Picking a crystal by its band gap among crystals of four elements

Take 15 crystals of four elements. We're looking for a band gap of 1.98 eV, to within 0.10 eV. We compute one candidate at a time, with PBEsol in GPAW. The structures weren't relaxed with the same method. That was done beforehand with r2SCAN.

What we know going in is the mean atomic mass of every candidate:

```
candidate           mean atomic mass (u)
ZnBeCdSe3 (P3m1)                    70.6
CaMg2CdO4 (Cm)                      33.1
CdPb3Te2S2 (Cmm2)                  131.7
SiGe2SnO8 (P-1)                     35.0
Ba3ZrTi2O9 (Cmmm)                   49.5
Cd2GeSn2O8 (C2/m)                   51.0
Hg4TeSeS2 (Amm2)                   134.1
ReSnTe2S2 (Imm2)                   104.0
AlCuRuW (Pmmm)                      93.9
Ti2TaVSi4 (Pmmm)                    55.0
Hf2TiMoO8 (Pmm2)                    52.4
BaMgCl2F2 (Cm)                      45.1
LiTa2AgO6 (R3)                      57.3
Ba3HfTi2O9 (Amm2)                   55.3
CdCu2GeSe4 (I-42m)                  78.5
```

Here is a useful trend. Among crystals of four elements, when the mean atomic mass is higher, the band gap is mostly smaller. Earlier results show this. We follow it.

First candidate: CdPb3Te2S2. Result: 0.00 eV.

The value is too low, so we move to a lower mean atomic mass. We take AlCuRuW (93.9 u) and get 0.00 eV.

Too low. So next we want a lower mean atomic mass. That's Ba3ZrTi2O9, at 49.5 u. It gives 2.02 eV.

That is within the tolerance of the target. So we have found it, after three runs.